### Screening of films that contain antimony by ionisation energy

Which of 12 films that contain antimony has an ionisation energy of 4.975 eV, within 0.040 eV? The ionisation energy is calculated for one candidate at a time, with HSE06 in VASP. The geometries were taken from an earlier relaxation with PBE. Values of the band gap from earlier calculations are given below for all candidates.

```
candidate          crystal structure    film  band gap (eV)
BiSbSe3(100)                    Pnma  17.4 Å           1.47
GaIn2Sb2As(11-20)               P3m1   4.5 Å           1.77
In3SbP2(11-20)                  P3m1   4.4 Å           2.20
CdSbS2Cl(001)                   Pnma   6.4 Å           2.03
In2SbAs(11-20)                   R3m   4.5 Å           1.89
GaInSb2(11-20)                   R3m   4.5 Å           1.63
GaIn2SbAs2(010)                 Imm2  13.1 Å           1.07
Al4SbAsP2(010)                    Cm  10.1 Å           1.34
AlInBiSb(11-20)                  R3m   6.9 Å           0.51
TlSbTe2(11-20)                  R-3m  11.2 Å           0.34
AlIn2Sb3(100)                  I-4m2   9.2 Å           1.41
InSb(110)                zinc blende   9.4 Å           1.29
```

A trend known from earlier results for films that contain antimony was used: a larger band gap mostly goes with a higher ionisation energy.

For the first candidate, In2SbAs(11-20), a value of 5.348 eV is found. A crystal with a smaller band gap is required, as the last value is too high. AlIn2Sb3(100), whose band gap is 1.41 eV, yields 5.032 eV. A straight line through the last two results puts the target at a band gap of about 1.32 eV. Of the remaining candidates, Al4SbAsP2(010) comes closest with 1.34 eV, and it gives 5.679 eV. With Al4SbAsP2(010), the search moves away from the target, contrary to the rule of thumb. The band gap is therefore not decisive on its own. The search is continued. Since the value is too high, a candidate with a smaller band gap is chosen. AlInBiSb(11-20) (0.51 eV) gives 4.842 eV. With the result too low, GaIn2SbAs2(010) is taken next, as its band gap of 1.07 eV is larger. It gives 4.941 eV. The target of 4.975 eV is matched within the tolerance by this crystal, and the search was closed after five runs.